# Finding a crystal with a chosen density among crystals of the CdI2 type

Which of 14 crystals of the CdI2 type has a density of 5.472 g/cm³, within 0.200 g/cm³? The density is calculated with PBEsol in GPAW, one candidate at a time.

For each candidate, the mean atomic mass is known in advance. It is listed here.

```
candidate	mean atomic mass (u)
SiTe2	94
TiS2	37
TiTe2	101
TaS2	82
ZrSe2	83
NbTe2	116
PtS2	86
MgBr2	61
SnSe2	92
SnS2	61
TiSe2	69
Ti2O	37
TaSe2	113
Ta2N	125
```

Among crystals of the CdI2 type, a higher mean atomic mass mostly goes with a higher density, according to earlier results. This helps us choose the next candidate.

We start with Ti2O. The calculation gives 5.184 g/cm³.

The result is below the target. The next candidate should have a higher mean atomic mass, so we take MgBr2 (61 u) and obtain 3.664 g/cm³.

Here the guide fails, since MgBr2 moved away from the target. The mean atomic mass is only part of the story, so we keep searching. We are below the target, so we move to TaS2, with a higher mean atomic mass of 82 u. Its result is 7.285 g/cm³.

Drawing a straight line through the last two points, we expect the target near a mean atomic mass of 71 u. The closest remaining candidate is TiSe2, at 69 u, which yields 5.519 g/cm³.

With 5.519 g/cm³, TiSe2 is close enough to 5.472 g/cm³. The search took four runs.